The task: find one of 13 crystals of space group P3m1 that contain nitrogen whose Young's modulus is 91.29 GPa, within 10.00 GPa. We calculate candidates one by one with PET-OMat-S in UPET 0.3.1. We already know the formation energy of every candidate from earlier calculations. Here they are.

| candidate | formation energy (eV/atom) |
|---|---|
| ScInPN | −0.67 |
| Co2NCl | −0.02 |
| ZrNb5CN5 | −1.06 |
| AlB2PN2 | −0.63 |
| ZnSnN2 | 0.08 |
| Zr4Ta2CN5 | −1.13 |
| In6PN5 | 0.07 |
| HgSnN2 | 0.67 |
| Sc2AlInN4 | −1.14 |
| TaCrN2 | −0.67 |
| ZrHfTiN3 | −1.78 |
| InB2N3 | −0.10 |
| ZrVN2 | −1.36 |

The choice follows a trend from earlier results for crystals of space group P3m1 that contain nitrogen: a higher formation energy mostly comes with a lower Young's modulus.

ZnSnN2 goes first. It gives 160.83 GPa.

The result lies above the target. The next candidate needs a higher formation energy. We take HgSnN2 (0.67 eV/atom) and get 91.35 GPa.

This crystal fits the target of 91.29 GPa. We end the search here.